**Tuning the electron affinity of MgZnO2 (Pmn2_1) by thickness of a film with (100) faces**

Target: electron affinity of 3.45 eV for MgZnO2 (Pmn2_1), within 0.01 eV. Setting to vary: thickness of a film with (100) faces. Calculations with PBEsol in VASP 6.6.1. Settings are limited to 4.9, 6.5, 8.2 and 9.8 Å. Other values cannot be run.

At 6.5 Å the value is 3.57 eV. Over the target. A second setting is needed, 9.8 Å. Result is 3.67 eV.

Direction was wrong. Other side, 4.9 Å, gives 3.45 eV. That is within the tolerance. We stop here.

Here are the runs in the order they were done.

```
thickness (Å)  electron affinity (eV)
6.5                              3.57
9.8                              3.67
4.9                              3.45
```